Among 8 crystals of space group Pmn2_1 that contain nitrogen, one with a minimum optical phonon frequency of 47 cm⁻¹ is sought. The tolerance is 3 cm⁻¹. Calculations run one by one with UPET 0.3.1 and PET-OMat-S.

The table below lists one value per candidate. That value is the mean nearest-neighbour distance, taken from earlier calculations.

| candidate | mean nearest-neighbour distance (Å) |
|---|---|
| ZrHfN | 2.25 |
| Ga2PN | 2.08 |
| TiWN | 2.08 |
| In2PN | 2.29 |
| Al2PN | 2.03 |
| ZrTiN | 2.16 |
| VW2N3 | 2.14 |
| FeCoN | 1.88 |

For crystals of space group Pmn2_1 that contain nitrogen, the mean nearest-neighbour distance and the minimum optical phonon frequency tend to move in opposite directions. A larger mean nearest-neighbour distance usually means a lower minimum optical phonon frequency. The search uses this pattern.

1. Candidate one is ZrHfN. The calculated value is 54 cm⁻¹.
2. This is above the target. The next candidate should have a larger mean nearest-neighbour distance. The choice is In2PN (2.29 Å), which gives 47 cm⁻¹.

This result meets the target of 47 cm⁻¹. The search ends with this crystal.